# Adjustment of strain along [0001] under uniaxial stress to reach a set phonon-limited electron mobility at 300 K along the stress for CdS (wurtzite)

For CdS (wurtzite), the strain along [0001] under uniaxial stress giving a phonon-limited electron mobility at 300 K along the stress of 413 cm²/(V s), to within 2 cm²/(V s), was sought through a series of calculations with r2SCAN in VASP. For the mobility, the bands were fitted to HSE06 in VASP, and the electron–phonon couplings come from a GGA in Quantum ESPRESSO. At no setting other than 0, +1, +2 and +3 % was a run possible.

The first run, at +2 %, gave 403 cm²/(V s). Because the value was too low and the direction of change was not yet known, +3 % was tried next, with a result of 413 cm²/(V s). With this value inside the tolerance, the search was complete after two runs.